The target is a maximum gap near the Fermi level of 1.2 eV, within 0.1 eV, among 15 point defects in crystals that contain zinc. Each candidate is calculated in turn with PBEsol, using VASP 6.6.1. The table lists the distance to the site's neighbours for each candidate, known from earlier calculations.

```
candidate	crystal structure	defect	mean distance to neighbours (Å)
Li4Zn4As3P	P-43m	Cu-doped, cell of 24 atoms	2.4735
Zn4SeS3	P-43m	Ga-doped, cell of 32 atoms	2.4669
ZnCd5Se6	R3	In-doped, cell of 24 atoms	2.7221
Mg2ZnCdTe4	Cm	Sb-doped, cell of 32 atoms	2.7357
Zn3Al2S6	R3	Cl-doped, cell of 33 atoms	2.3949
MgZnSn2O6	R3	In-doped, cell of 40 atoms	2.1810
Zn2GaCuS4	I-42m	Sn-doped, cell of 32 atoms	2.5551
Mg4ZnCdO6	P-3m1	Li-doped, cell of 48 atoms	2.1671
Mg3ZnGe2O8	R-3m	Si-doped, cell of 28 atoms	1.6799
ZnHgS2	P3m1	In-doped, cell of 32 atoms	2.4797
Zn2Sn2AsP3	C2	16.7% S, −1% biaxial strain in the (010) plane	2.5008
Zn2SiSnO6	P2_1/c	Ga-doped, cell of 40 atoms	1.9579
Zn2CdSe3	P3m1	Cu-doped, cell of 24 atoms	2.4062
ZnIn2S4	I4_1/amd	Al-doped, cell of 28 atoms	2.3025
ZnS	P6_3mc	12.5% P	2.3626
```

For point defects in crystals that contain zinc, earlier results show that the maximum gap near the Fermi level is mostly smaller where the distance to the site's neighbours is larger. This rule guides which candidate comes next.

A first calculation, for Cu-doped Zn2CdSe3, yields 0.7 eV. With the result too low, In-doped MgZnSn2O6 is chosen for its smaller distance to the site's neighbours of 2.1810 Å. It returns 1.9 eV. Linear estimate: a distance to the site's neighbours near 2.3124 Å. The closest remaining candidate is Al-doped ZnIn2S4, at 2.3025 Å, with a result of 1.2 eV. The search ends here, since this crystal meets the target of 1.2 eV.